The task is to find the pressure that gives Co2PdRuGe2 (P-6m2) a density of 9.74 g/cm³, to within 0.05 g/cm³. The density is calculated with PET-OMat-S in UPET. Only the settings 0, 5, 10 and 20 GPa can be computed.

At 5 GPa, the calculation yields 9.99 g/cm³. The value so far is too high. It is known that pressure raises the density. The next setting is therefore 0 GPa, on the side this points to. It gives 9.73 g/cm³. This lies within the tolerance. The search ends here. The exact target of 9.74 g/cm³ would lie at roughly 0.19 GPa, by interpolation between the runs.